One of 12 films with (11-20) faces is wanted with an ionisation energy of 5.29 eV, within 0.05 eV. Candidates are calculated one at a time with HSE06, using VASP. Before these calculations, the crystal structures had been relaxed with a different method, PBE. Earlier calculations already provide the band gap of each candidate, listed in the table below.

| candidate | crystal structure | film | band gap (eV) |
|---|---|---|---|
| Sn2SbCl(11-20) | R-3m | 4.5 Å | 0.9 |
| ScGaN2(11-20) | P3m1 | 8.5 Å | 2.8 |
| GaInSbAs(11-20) | P3m1 | 8.7 Å | 1.5 |
| ZnCdTe2(11-20) | P3m1 | 9.0 Å | 2.5 |
| AlGa2As3(11-20) | P3m1 | 10.2 Å | 1.5 |
| NaCuCl2(11-20) | P3m1 | 4.1 Å | 3.6 |
| Ge2SnTe2Se(11-20) | P3m1 | 4.2 Å | 1.3 |
| Cd2SeS(11-20) | R3m | 6.4 Å | 2.5 |
| Al4AsP3(11-20) | R3m | 7.9 Å | 2.0 |
| Cd2HgSeS2(11-20) | P3m1 | 4.3 Å | 2.6 |
| Al2GaSb3(11-20) | P3m1 | 4.4 Å | 1.9 |
| GeSnTeSe(11-20) | R3m | 10.6 Å | 0.9 |

The choice is guided by a trend seen in earlier results for films with (11-20) faces: those with a larger band gap mostly have a higher ionisation energy as well.

To start with, GeSnTeSe(11-20) is calculated and gives 4.98 eV. The result falls short, which calls for a crystal with a larger band gap. The choice falls on Ge2SnTe2Se(11-20), at 1.3 eV, and the calculation gives 5.12 eV. On a linear estimate from the last two results, the target lies at a band gap near 1.8 eV. Al2GaSb3(11-20), with 1.9 eV, is the closest of the remaining crystals and gives 5.48 eV. Since the value is above the target, the search moves to a crystal with a smaller band gap, namely GaInSbAs(11-20) (1.5 eV), which gives 5.26 eV. This is within the tolerance of the target value, so this crystal is the answer.